Locating a prescribed ionisation energy among films with (010) faces that contain sulfur

The task is to identify, among 15 films with (010) faces that contain sulfur, one with an ionisation energy of 6.30 eV within 0.07 eV. Calculations with PBE in VASP 6.6.1 are carried out for one candidate at a time. Prior to these calculations, the crystal structures had been relaxed with PBEsol. For each candidate, the band gap has been determined in earlier calculations. These values are as follows.

| candidate | crystal structure | film | band gap (eV) |
|---|---|---|---|
| Pb2TeS(010) | C2/m | 11.0 Å | 0.2 |
| GaCuSeS(010) | Cc | 3.8 Å | 2.0 |
| ZrHfS4(010) | P2_1/m | 5.6 Å | 0.7 |
| SrSnS3(010) | Pnma | 7.7 Å | 1.1 |
| Pb6Te3Se2S(010) | C2/m | 19.9 Å | 0.4 |
| PbSO3(010) | P2_1/m | 10.6 Å | 3.1 |
| Pb5Te2Se2S(010) | R3m | 4.4 Å | 1.4 |
| GaInS3(010) | Cc | 13.3 Å | 1.6 |
| CdSbS2Br(010) | C2/m | 7.8 Å | 1.9 |
| PdS2(010) | Pbca | 5.6 Å | 0.7 |
| ZnCd2SeS2(010) | Imm2 | 12.2 Å | 1.5 |
| Li3AuS2(010) | Ibam | 5.6 Å | 2.4 |
| Mg5Se2S3(010) | Cm | 8.2 Å | 3.0 |
| Ge5Te4S(010) | Cm | 8.2 Å | 0.6 |
| NaLiS2(010) | C2/m | 6.9 Å | 0.9 |

For films with (010) faces that contain sulfur, a larger band gap has mostly been accompanied by a higher ionisation energy in earlier results. This relation is used to direct the search.

The search started from NaLiS2(010), for which the calculated ionisation energy is 4.52 eV. As the value is too low, the search moved to a larger band gap, taking Mg5Se2S3(010) (3.0 eV). The outcome was 6.28 eV. As this agrees with the target of 6.30 eV, the crystal in question is the one sought, found after two runs.